Goal: a shear modulus of 47.6 GPa, within 2.0 GPa, among 14 crystals of 5 elements. Method: PET-OMat-S in UPET 0.3.1, applied to one candidate after another. Earlier calculations give the mean nearest-neighbour distance of each candidate. The table lists these values.

```json
[
  {"candidate": "Ti3CoPt2Si2Ge", "structure": "Amm2", "mean nearest-neighbour distance (Å)": 2.4334},
  {"candidate": "SrMnFeSbO6", "structure": "R3", "mean nearest-neighbour distance (Å)": 2.0415},
  {"candidate": "Al3In3SbAs2P3", "structure": "P31m", "mean nearest-neighbour distance (Å)": 2.5294},
  {"candidate": "Al2GaInSb2As2", "structure": "Pm", "mean nearest-neighbour distance (Å)": 2.5839},
  {"candidate": "AlGaInSbAs2", "structure": "Pmn2_1", "mean nearest-neighbour distance (Å)": 2.5653},
  {"candidate": "Al3GaB2AsP5", "structure": "Cm", "mean nearest-neighbour distance (Å)": 2.1625},
  {"candidate": "V3Co3Si2GeSn", "structure": "Pm", "mean nearest-neighbour distance (Å)": 2.3499},
  {"candidate": "AlGa2InSb3As", "structure": "Cm", "mean nearest-neighbour distance (Å)": 2.6248},
  {"candidate": "CsRbSn4Br5Cl5", "structure": "P1", "mean nearest-neighbour distance (Å)": 2.8257},
  {"candidate": "Ca2ZnCoSi4O12", "structure": "C2", "mean nearest-neighbour distance (Å)": 1.7477},
  {"candidate": "VMn3Fe4Co4Si4", "structure": "P-43m", "mean nearest-neighbour distance (Å)": 2.4218},
  {"candidate": "Mg4Cd2P2ICl5", "structure": "I4/mmm", "mean nearest-neighbour distance (Å)": 2.6057},
  {"candidate": "Al3BSbAs2P", "structure": "Amm2", "mean nearest-neighbour distance (Å)": 2.2739},
  {"candidate": "Lu2Fe3NiB4C2", "structure": "C222", "mean nearest-neighbour distance (Å)": 1.8522}
]
```

For crystals of 5 elements, mean nearest-neighbour distance and shear modulus tend to move in opposite directions. A larger mean nearest-neighbour distance mostly means a lower shear modulus. This trend steers the search. Starting with CsRbSn4Br5Cl5, we obtain 4.1 GPa. Too low. The next choice is Al3BSbAs2P, whose mean nearest-neighbour distance is smaller, at 2.2739 Å. Its result is 46.9 GPa. This is the crystal we wanted. No further candidates are needed.